### The minimum direct gap across crystals that contain silver and the choice of a candidate

In this protocol the minimum direct gap of 12 crystals that contain silver is calculated one crystal after the other with HSE06 in the unnamed code until one of them reaches 1.41 eV within 0.10 eV. Values of the mean nearest-neighbour distance from earlier calculations are available for all candidates and are listed below.

```
candidate,mean nearest-neighbour distance (Å)
AlGaAg2O4 (R-3m),1.99
InCdAgSe3 (Cm),2.60
InAgS2 (R-3m),2.68
Ag2SeO4 (Fddd),1.85
ZnGaAgSe3 (Cm),2.45
Ag2SiTe3 (Cmc2_1),2.59
AlAgO2 (R-3m),1.97
Zn2AlAgTe4 (I-42m),2.66
In2CuAgS4 (I-4),2.41
ScAgO2 (R-3m),2.09
AgSbS (Pnma),2.47
AgGaS2 (I-42d),2.36
```

In earlier results for crystals that contain silver, those with a larger mean nearest-neighbour distance have mostly shown a smaller minimum direct gap, and the selection of candidates relies on this. We begin with InCdAgSe3, and the calculation gives 0.74 eV. To raise the value toward the target, a crystal with a smaller mean nearest-neighbour distance is chosen next: ZnGaAgSe3, at 2.45 Å, which gives 1.10 eV. By a straight line through the last two results, the target lies near a mean nearest-neighbour distance of 2.32 Å. AgGaS2 comes closest among the rest (2.36 Å) and gives 2.23 eV. From the last two results on a straight line, the target lies at about 2.43 Å in mean nearest-neighbour distance. The run on In2CuAgS4 (2.41 Å) gives 1.32 eV. This lies within the tolerance around the target of 1.41 eV, so this crystal is the one sought, found after four runs.